# Finding the thickness of a film with (010) faces that gives MgCd3Se2S2 (Cm) the wanted band gap

Target for MgCd3Se2S2 (Cm): a band gap of 1.854 eV, within 0.020 eV. I change the thickness of a film with (010) faces and calculate each setting with PBEsol in VASP 6.6.1. My runs have to be done at one of 4.2, 6.3, 8.4 and 10.5 Å.

Starting at 6.3 Å, I get 1.901 eV. That is too high, and one run does not tell me which way to go, so I made a second run at 10.5 Å. It gives 1.715 eV. The target lies between the results at 6.3 Å and 10.5 Å, so I tried 8.4 Å, which lies between them. It gives 1.840 eV. That matches 1.854 eV within tolerance. Done.